At what biaxial strain in the plane normal to [001] does AlN (zinc blende) reach a minimum direct gap of 4.18 eV, within 0.02 eV? Calculations with LDA in the unnamed plane-wave code can answer that, as follows. Only the following settings can be run: -3, -2.5, -1.5, -0.5, 0, +0.5, +1, +1.5, +2, +2.5 and +3 %.

The first run, at 0 %, gives 4.39 eV. This is too high. One run does not show which direction to move in, so the second run is at +0.5 %, giving 4.32 eV. Fitting a straight line to the last two runs gives roughly +1.50 %. Taking the nearest available setting, +1.5 %, the result is 4.19 eV. That falls within the tolerance around the target, which ends the search.